Using PBEsol in VASP, we search for the biaxial strain in the (11-20) plane that gives Mg2ZnO3 (P-3m1) an in-plane stress of 1.913 GPa, within a tolerance of 0.400 GPa. Calculations can be done at -1, -0.5, +0.5 and +1 % and at no other settings.

Our first calculation is at −0.5 %, and it gives −1.820 GPa.
The current value is too low. From physics, more stretching needs more tensile stress, so the search moves on to +1 %. The result is 3.475 GPa.
Drawing a straight line through the last two results, we expect the target at about +0.56 %. At +0.5 %, the nearest setting we can use, the result is 1.764 GPa.
This is within the tolerance, and no further runs are needed.